This section determines the share of Fe replaced by Pd that brings the net spin moment per atom of FeCoNi (P3m1) to 0.893 μB, to within 0.030 μB, using optB88-vdW as implemented in VASP. All structures had first been relaxed using PBEsol, and these calculations start from the relaxed geometries. Calculations are available only at the settings 0, 33.3, 66.7 and 100 %.

A first calculation at 33.3 % gives a value of 1.343 μB. Since the result is too high and its dependence on the setting is not yet known, a second calculation is made at 66.7 %, giving 1.129 μB. Since the previous step was in the right direction but too short, the search goes further, to 100 %, where the result is 0.896 μB. The result falls within the tolerance, which ends the search after three runs.